# Screening crystals that contain boron for a target Young's modulus

The goal was to identify which of 11 crystals that contain boron has a Young's modulus of 170.03 GPa to within 20.00 GPa. For this purpose, the Young's modulus was calculated with PET-OMAD-S in UPET 0.3.1, one candidate after another. Earlier calculations provide the formation energy for each candidate, and these values are collected in the following table.

| candidate | structure | formation energy (eV/atom) |
|---|---|---|
| TiNbB4 | P6/mmm | −0.9730 |
| AlBSbP | P3m1 | −0.0675 |
| B3AsPN | P3m1 | −0.0952 |
| In2B2Sb3P | P3m1 | 0.2755 |
| InB2N3 | P3m1 | −0.2274 |
| YNbB4 | Pmmm | −0.7551 |
| YB2 | P6/mmm | −0.6294 |
| Hf2TiB6 | R-3m | −1.0550 |
| Ti3Ta3Si2B | P31m | −0.6524 |
| In4B2AsP5 | Pm | −0.0124 |
| ZrAl2B6 | R-3m | −0.3372 |

For crystals that contain boron, a higher formation energy has mostly been found alongside a lower Young's modulus in earlier results, which informed the order in which candidates were examined. The first candidate, YB2, gives a Young's modulus of 321.48 GPa. This is above the target, so we turned to a crystal with a higher formation energy, namely InB2N3 (−0.2274 eV/atom), which gives 292.26 GPa. The value exceeds the target, and we therefore selected In4B2AsP5, whose formation energy of −0.0124 eV/atom is higher. Its calculation gives 106.22 GPa. A straight line through the last two results puts the target at a formation energy of about −0.0861 eV/atom. Of those left, B3AsPN comes nearest (−0.0952 eV/atom), and it gives 279.55 GPa. A straight line through the last two results puts the target at a formation energy of about −0.0429 eV/atom. Of the candidates left, AlBSbP comes nearest, with −0.0675 eV/atom. It gives 123.39 GPa. With the aim of reaching 170.03 GPa, the search was guided by a rule that, together with the values computed so far, narrows the formation energy of the wanted crystal to between −0.0952 eV/atom and −0.0675 eV/atom. Since no candidate left untried has a formation energy in this window, the search stops at this point. In five runs, the nearest value was 123.39 GPa, found for AlBSbP.